Finding the pressure that gives Tl2CuPb2O6 (I4/mmm) the wanted density

Using the unnamed code with r2SCAN, I searched for the pressure at which the density of Tl2CuPb2O6 (I4/mmm) comes to 10.072 g/cm³, within 0.050 g/cm³. For this check, the available settings are 0, 2.5, 5 and 7.5 GPa, so the answer has to come from one of those.

The first calculation, at 0 GPa, gives 9.937 g/cm³. Pressure raises the density. Given that the value is too low, 5 GPa is the sensible next setting, and it gives 10.406 g/cm³. A straight line through the last two runs reaches the target at about 1.4 GPa. The nearest available setting is 2.5 GPa, which gives 10.182 g/cm³. No setting hits the target. 0 GPa and 2.5 GPa are neighbours and their results bracket 10.072 g/cm³, yet both fall outside the tolerance. Best of the two is 2.5 GPa at 10.182 g/cm³. Interpolating linearly, the target would be reached near 1.4 GPa.